# Notes on biaxial strain in the (110) plane and the target density of CdGeP2 (I-42d)

Goal for CdGeP2 (I-42d): find the biaxial strain in the (110) plane that gives a density of 4.768 g/cm³, to within 0.009 g/cm³. Runs are done in the unnamed plane-wave code at the HISS level. Calculations are limited to -3, -2, -1 and 0 %.

The first setting tried is 0 %, which gives 4.641 g/cm³.

Current value too low. As stretching a crystal usually lowers its density, −2 % is the setting to try now. It gives 4.764 g/cm³.

Target reached, and the search ends after two runs.